This section describes a search among 13 bismuth-doped crystals for a change in volume per atom of 6.5 %, allowing 0.2 %. Candidates are calculated one at a time with MACE-MPA-0 in MACE. We begin from the distance to the site's neighbours of the candidates, taken from earlier calculations and given in the table that follows.

| candidate | crystal structure | defect | mean distance to neighbours (Å) |
|---|---|---|---|
| Al2HgS4 | spinel | Bi-doped, cell of 28 atoms | 2.644 |
| AlAs | zinc blende | Bi-doped, cell of 54 atoms | 2.705 |
| CaCu2O3 | Pmmn | Bi-doped, cell of 48 atoms | 2.401 |
| NaSnP | P6_3mc | Bi-doped, cell of 24 atoms | 2.711 |
| MgSiO3 | R-3 | Bi-doped, cell of 40 atoms | 2.320 |
| La2MgGeO6 | R-3 | Bi-doped, cell of 70 atoms | 2.241 |
| ZnSnO3 | R-3 | Bi-doped, cell of 40 atoms | 2.291 |
| FeSe | NiAs type | Bi-doped, cell of 32 atoms | 2.901 |
| GeSnO4 | Cmmm | Bi-doped, cell of 24 atoms | 2.187 |
| ZrHfTi2N4 | C2/m | Bi-doped, cell of 32 atoms | 2.378 |
| Ru4SiGe3 | R3 | Bi-doped, cell of 32 atoms | 2.644 |
| FeS2 | Pnnm | Bi-doped, +2% biaxial strain in the (001) plane, cell of 24 atoms | 2.451 |
| In2S3 | R-3c | Bi-doped, cell of 30 atoms | 2.934 |

We know from earlier results that, within bismuth-doped crystals, a larger distance to the site's neighbours usually comes with a smaller change in volume per atom, and we let this guide the choice. The first candidate is Bi-doped FeSe. Its change in volume per atom is 0.6 %. We are below the target, so a crystal with a smaller distance to the site's neighbours comes next. For Bi-doped GeSnO4, with 2.187 Å, the value is 6.6 %. This crystal therefore meets the target of 6.5 % within the tolerance, and the search ends after two runs.